Searching crystals of space group P-4m2 for a target minimum direct gap

The question here is which of 12 crystals of space group P-4m2 has a minimum direct gap of 1.386 eV, within 0.060 eV, with the minimum direct gap calculated for one candidate at a time at the PBE level in Quantum ESPRESSO 7.5. For each of the candidates, the volume per atom has already been calculated in earlier work, and these values are collected in the table below.

<table>
<tr><th>candidate</th><th>volume per atom (Å³)</th></tr>
<tr><td>ZrGe3O8</td><td>11.8</td></tr>
<tr><td>Zn3CdTe2S2</td><td>25.9</td></tr>
<tr><td>NaTiCuN2</td><td>14.2</td></tr>
<tr><td>Ba2Ti2N3F3</td><td>14.2</td></tr>
<tr><td>LaNbO4</td><td>12.9</td></tr>
<tr><td>KTiCuN2</td><td>16.1</td></tr>
<tr><td>Hf2NiPtGe2</td><td>18.3</td></tr>
<tr><td>Zr2NiPtGe2</td><td>18.5</td></tr>
<tr><td>Al2GaInP4</td><td>22.1</td></tr>
<tr><td>CsTiCuN2</td><td>18.0</td></tr>
<tr><td>RbTiCuN2</td><td>17.0</td></tr>
<tr><td>Cd2SeS</td><td>27.9</td></tr>
</table>

For crystals of space group P-4m2, earlier results show that the volume per atom and the minimum direct gap mostly move in opposite directions, with a larger volume per atom usually coinciding with a smaller minimum direct gap, and the search made use of this. The first candidate is Zr2NiPtGe2, whose minimum direct gap comes out as 0.709 eV. Since the target is undershot, the next candidate is LaNbO4, whose volume per atom is smaller at 12.9 Å³, and it returns 2.092 eV. Drawing a straight line through the two most recent results places the target at a volume per atom of roughly 15.8 Å³, which leads to KTiCuN2 (16.1 Å³) and a result of 1.282 eV. Too low a result leads next to NaTiCuN2, whose volume per atom of 14.2 Å³ is smaller, and the calculation gives 1.393 eV. This value matches the target of 1.386 eV within the tolerance, so this crystal is the one sought.